**Tuning the in-plane stress of Ga4Tl4Se5S3 (P3m1) by biaxial strain in the (0001) plane**

Calculations with LDA, run in SIESTA, were set up to find the biaxial strain in the (0001) plane at which the in-plane stress of Ga4Tl4Se5S3 (P3m1) reached -1.89 GPa, give or take 0.20 GPa. Only a fixed set of settings was available for the simulations: -2, -1, +1 and +2 %.

The search began at -1 %, which gave -0.79 GPa.

With the current value too high, the search drew on a basic fact: more stretching needs more tensile stress. Following it, the next run was made at -2 % and gave -1.80 GPa.

This result fell within the tolerance, so no further runs were needed. In all, the search took two runs.